Finding the shear strain between [1-100] and [11-20] that gives GaInCdO4 (R3m) a chosen mean nearest-neighbour distance

The shear strain between [1-100] and [11-20] is adjusted until the mean nearest-neighbour distance of GaInCdO4 (R3m) lies within 0.001 Å of 2.058 Å. Each run uses PBE as implemented in VASP. The available runs cover the settings 0, +2.25, +4.5 and +6.75 %. No other setting can be run.

The search begins at 0 %, which gives 2.067 Å. The first run was made at an extreme setting. Its result was too high. This left only the settings on one side as candidates. The next choice was +2.25 %, which gave 2.064 Å. A linear estimate from the last two results points to about +6.8 %. The run at +6.75 %, the closest available setting, gives 2.058 Å. This result lies within the tolerance, so the search ends here.